The task is to find, among 9 crystals that contain bromine, a crystal whose effective hole mass is 1.07 mₑ within 0.04 mₑ. Each candidate is calculated in turn with PBEsol, using VASP 6.6.1.

The following table lists the minimum direct gap of the candidates, as found in earlier calculations.

```
candidate                   minimum direct gap (eV)
CsPbBr3 (cubic perovskite)                    1.446
Cs3RbLi2In2Br12 (R3m)                         2.171
Cs2ZnPbBr6 (P4/mmm)                           1.839
Na4BrCl3 (Pm-3m)                              4.736
Ca10As5Br4Cl (R-3m)                           1.482
Na2BrCl (P4/mmm)                              4.471
KYBr2Cl2 (R3m)                                4.076
K2ScTlBr6 (Fm-3m)                             2.700
TlPbBr3 (cubic perovskite)                    1.375
```

Earlier results for crystals that contain bromine show that those with a larger minimum direct gap mostly have a larger effective hole mass. We use this to guide the choice.

The first candidate is Cs2ZnPbBr6, whose effective hole mass comes out at 0.19 mₑ.

Too low, so a larger minimum direct gap is wanted. We take Na2BrCl (4.471 eV), which yields 1.07 mₑ.

This crystal is therefore the one we wanted, found after two runs.